## How the biaxial strain in the (0001) plane can be chosen to give Si7Sn3 (R3m) a set volume per atom

Using PBEsol in the unnamed plane-wave code, we search for the biaxial strain in the (0001) plane at which the volume per atom of Si7Sn3 (R3m) equals 23.31 Å³ to within 0.05 Å³. We should keep in mind that runs are possible only at -3, -2, -1 and 0 %.

The first run, at 0 %, gives 24.00 Å³.

So far the result is too high. Physics tells us that stretching a crystal usually gives it more volume, and following that hint we move to -2 %, where the value comes out at 23.28 Å³.

Since this is within the tolerance of the target, the search ends at this point.

Between the runs, interpolation puts the point of exactly 23.31 Å³ near -1.92 %.